**A target maximum gap near the Fermi level among mercury-doped crystals that contain nitrogen**

We look for a maximum gap near the Fermi level of 0.666 eV, within 0.040 eV, among 8 mercury-doped crystals that contain nitrogen. The candidates are calculated one after the other with PBEsol, run in Quantum ESPRESSO.

We start from values found in earlier calculations. The following table gives the change in volume per atom for each candidate.

| candidate | crystal structure | defect | change in volume (%) |
|---|---|---|---|
| Al2Ga3InN6 | P3m1 | Hg-doped, cell of 48 atoms | 1.46 |
| Al2GaN3 | P3m1 | Hg-doped, cell of 24 atoms | 3.28 |
| BN | wurtzite | Hg-doped, cell of 36 atoms | 7.98 |
| LiZnN | half-Heusler | Hg-doped, cell of 48 atoms | 4.70 |
| Ga2CdGeN4 | I-4 | Hg-doped, +1.5% biaxial strain in the (001) plane, cell of 32 atoms | 0.31 |
| Ga2InN3 | P3m1 | Hg-doped, cell of 24 atoms | 0.33 |
| AlGaIn2N4 | I-4 | Hg-doped, cell of 32 atoms | 2.52 |
| Sc3InN4 | P2/c | Hg-doped, cell of 32 atoms | 0.61 |

A trend from earlier results guides the choice. Among mercury-doped crystals that contain nitrogen, those whose change in volume per atom is larger mostly have a maximum gap near the Fermi level that is larger.

First in line is Hg-doped Sc3InN4. The calculated maximum gap near the Fermi level is 0.863 eV. That is too high, so next we pick a crystal with a smaller change in volume per atom: Hg-doped Ga2CdGeN4, at 0.31 %. It gives 0.687 eV. That value is near enough to the target, and we stop here with this crystal.